Adjusting biaxial strain in the (001) plane to bring AlGa2As2P (Imm2) to a target minimum direct gap

Aim of these runs: find the biaxial strain in the (001) plane at which the minimum direct gap of AlGa2As2P (Imm2) comes to 1.049 eV within 0.005 eV. Method: PBE, program: VASP. The settings available to me are -1, -0.5, 0, +0.5 and +1 %, and no others.

At 0 % the first run gives 1.071 eV. Too high, and the direction is unknown after one run. Second run at −0.5 %: 1.094 eV. A straight line through the last two runs reaches the target at about +0.48 %. The nearest available setting is +0.5 %, which gives 1.046 eV. That is within the tolerance, so I stop here after three runs.